For Fe2PdRu (P4/mmm), runs with MACE-MPA-0 in MACE 0.3.16 were used to locate the biaxial strain in the (100) plane that gives a strain normal to the plane of 1.54 % ± 0.30 %. The search is restricted to the computed settings, namely -1.5, -0.75, +0.75 and +1.5 %.

The first run, at +1.5 %, gives -2.46 %. As a crystal that is stretched in a plane usually gets thinner across it, and the value obtained so far was too low, the search continued with +0.75 %. The result was -1.28 %.

From the last two points, a linear estimate puts the target at roughly -1.04 %. The nearest setting is -0.75 %, where the result is 1.37 %. With this result the target of 1.54 % is met within the tolerance, and the search ends.